## A screen of crystals that contain nitrogen by mean nearest-neighbour distance

Here the question is which of 12 crystals that contain nitrogen gives a mean nearest-neighbour distance of 1.85 Å. A deviation of 0.02 Å is allowed. The mean nearest-neighbour distance is calculated candidate by candidate, using SCAN in VASP.

No calculation is needed for the mean atomic mass. It is known for every candidate, as listed.

```
candidate    structure  mean atomic mass (u)
Al6As3P2N         P3m1                  38.6
TaMoN2            Imm2                  76.2
TmN          rock salt                  91.5
ZrHf2CN            R3m                  94.8
AlN          rock salt                  20.5
Ti4MoCN4           R3m                  35.5
Si2N2O          Cmc2_1                  20.0
NiN        zinc blende                  36.4
In3Sb2N           Immm                 100.3
TiNbCN          P4/mmm                  41.7
ScAlN2            R-3m                  25.0
YGa3InN5          Imm2                  48.3
```

For crystals that contain nitrogen, earlier results link two properties. When the mean atomic mass is higher, the mean nearest-neighbour distance is mostly larger. The search follows this trend.

In3Sb2N is calculated first. The result is 2.56 Å.

The result is above the target. A crystal with a lower mean atomic mass is needed. Si2N2O has a mean atomic mass of 20.0 u, and it gives 1.66 Å.

The last two results define a straight line. That line meets the target at a mean atomic mass near 37.0 u. So NiN is next, at 36.4 u. It yields 1.85 Å.

This crystal meets the target of 1.85 Å. The search is complete.